The question for this part of the work was at what biaxial strain in the (0001) plane the density of Hf2Se3S (P3m1) comes to 7.34 g/cm³, within 0.02 g/cm³. We answered it with r2SCAN+D3(BJ) calculations in VASP 6.6.1. The set of settings we were able to run comprises -3, -2, -1 and 0 % and nothing else.

The search opened with a run at 0 %, which gave 7.11 g/cm³. Since stretching a crystal usually lowers its density, and the value found so far was too low, the search shifted to -2 %, where the result was 7.35 g/cm³. Since this is within the tolerance, the search was complete. An interpolation between the runs puts the setting for exactly 7.34 g/cm³ at roughly -1.92 %.